The runs below search for the biaxial strain in the (001) plane that gives GeSnS2 (Cm) an in-plane stress of -0.96 GPa, allowing 0.10 GPa either way. They were done with LDA in CP2K 2026.2. Within this data set, results can only be looked up at -1.5, -0.75, +0.75 and +1.5 %.

The search starts at +1.5 %, where the result is 1.06 GPa. So far the value is too high. It is known that more stretching needs more tensile stress. This points to +0.75 % as the next setting, and the run there gives 0.54 GPa. Following a straight line through the two most recent runs, the target would be met at roughly -1.41 %. At -1.5 %, the nearest setting, the result is -0.99 GPa. The run at -1.5 % gives -0.99 GPa, which meets the target of -0.96 GPa. In all, three runs were made.